# Thickness of a film with (110) faces as a means of setting the surface energy of Mg2ZnCdO4 (P4mm)

At which thickness of a film with (110) faces does the surface energy of Mg2ZnCdO4 (P4mm) reach 0.64 J/m², within 0.01 J/m²? This was determined by PBEsol calculations in Quantum ESPRESSO. Calculations are available only at 4.4, 6.6, 8.8 and 11 Å.

The search begins at 11 Å, where the result is 0.62 J/m². With the first run at the outermost setting and its value too low, only settings on the opposite side are left to consider. The next run, at 8.8 Å, gives 0.64 J/m². The tolerance is satisfied with this run, which concludes the search after two runs.